Finding the share of N replaced by C that gives Ta2N (P-31m) a chosen mean nearest-neighbour distance

At which share of N replaced by C does the mean nearest-neighbour distance of Ta2N (P-31m) reach 2.1504 Å, within 0.0020 Å? Calculations with PBEsol in VASP answer this. Calculations are available only at the following settings: 0, 33.3, 66.7 and 100 %.

Our starting point is 100 %, which gives 2.1684 Å. Since the first run already sat at one end of the range of settings and its value was too high, the remaining candidates all lie on one side of it. Of these, 66.7 % comes next, and it gives 2.1571 Å.

Taking the last two runs and joining them with a straight line, we expect the target at roughly 47 %. The closest available setting, 33.3 %, gives 2.1513 Å. This is within the tolerance of the target, so the search ends here.